For AlBN2 (P3m1), we searched for the biaxial strain in the (0001) plane yielding an in-plane stress of -9.66 GPa within 2.00 GPa, with each run calculated at the PBEsol level in the unnamed plane-wave code. Runs can be carried out only at -3, -1.5, +1.5 and +3 %, with no intermediate settings.

We began at +3 %, which yields 15.80 GPa. So far the value is too high. It is known that more stretching needs more tensile stress, and the search therefore continues with +1.5 %, for which we obtain 8.43 GPa. The linear estimate based on the last two runs is about -2.2 %, and the closest setting that can be used, -1.5 %, gives -9.58 GPa. This agrees with the target of -9.66 GPa within the tolerance, and the search therefore ends here.